Volume per atom across crystals that contain oxygen: looking for a match to the target

Using PBE in VASP 6.6.1, the volume per atom was calculated for one candidate at a time, to find which of 8 crystals that contain oxygen reaches 12.21 Å³, within 0.30 Å³. The table below gives the mean atomic mass of each candidate, which is known beforehand.

```
candidate    structure  mean atomic mass (u)
CoO           wurtzite                    37
AgO        zinc blende                    62
La2Hf3O3        I4/mmm                   108
Bi2Te2O3        P4/mmm                   103
Y3NbO2          P6/mmm                    65
BaZr2O5         P4/mmm                    50
BiO4              P6mm                    55
AlBiO4           P-43m                    50
```

The choice is guided by earlier results for crystals that contain oxygen. In these, crystals with a higher mean atomic mass mostly also have a larger volume per atom.

A first calculation for BiO4 yields a volume per atom of 14.91 Å³. Since the value is too high, the next candidate should have a lower mean atomic mass. That is CoO, at 37 u, and it yields 12.30 Å³. That settles it. This crystal is the one looked for, after two runs in total.